### Setting the band gap of BiTeCl (P6_3mc) by strain along [0001] under uniaxial stress

The aim here is to find the strain along [0001] under uniaxial stress at which BiTeCl (P6_3mc) has a band gap of 1.59 eV, give or take 0.01 eV. Each run uses r2SCAN+D3(BJ) in VASP. The available settings are limited to -0.75, 0, +0.75 and +1.5 %.

The first run, at 0 %, gives 1.51 eV. The value is too low so far. One run is not enough to tell which direction helps, so we try -0.75 % next, which gives 1.48 eV. A linear estimate from the last two runs points to about +2.00 %. The closest setting we can use is +1.5 %, and it gives 1.59 eV. This is close enough to 1.59 eV, and the search ends.